Task: find the pressure at which the density of TaSbO5 (I4mm) reaches 5.022 g/cm³, within 0.020 g/cm³. We answer this with PET-OMAD-S calculations in UPET. Pick the setting from this list: 0, 2.5, 5, 7.5 and 10 GPa. Other values cannot be run.

The first run is at 0 GPa. It gives 4.917 g/cm³.

So far the result is too low. We use a known fact here: pressure raises the density. This points to 5 GPa, which gives 5.134 g/cm³.

We draw a straight line through the last two results. It meets the target at about 2.4 GPa. We run at 2.5 GPa, the closest setting we have, and get 5.026 g/cm³.

This is close enough to 5.022 g/cm³. We stop after three runs.